The aim is to find, among 13 crystals that contain silicon, a crystal with a mean nearest-neighbour distance of 2.373 Å, to within 0.030 Å. Each candidate is calculated in turn with MS2 in VASP 6.6.1.

Below, I list the known mean atomic mass of every candidate.

```
candidate	mean atomic mass (u)
HfMoSi (P-62m)	101
SiGe (Ama2)	50
ZnSiN2 (R3m)	30
CoSiGe (half-Heusler)	53
SiC (zinc blende)	20
Pt2SiGe (P4mm)	123
SiGe2SnO8 (C2/m)	35
ZrTaSiGe (Pmm2)	93
SiGe7 (Pmm2)	67
NbWSiGe (Pmm2)	94
SiSn (P-3m1)	73
SiGe2Pb (P-4m2)	95
Si3Sb4 (Fd-3m)	82
```

Earlier results for crystals that contain silicon show that those with a higher mean atomic mass mostly have a larger mean nearest-neighbour distance. I use this to guide the choice.

Starting with NbWSiGe, I obtain 2.565 Å.

The result is above the target. Next is SiSn, whose mean atomic mass is lower at 73 u. It gives 2.543 Å.

Too high. I pick CoSiGe, with a lower mean atomic mass of 53 u, and get 2.354 Å.

This is the crystal I was looking for, so the search ends here.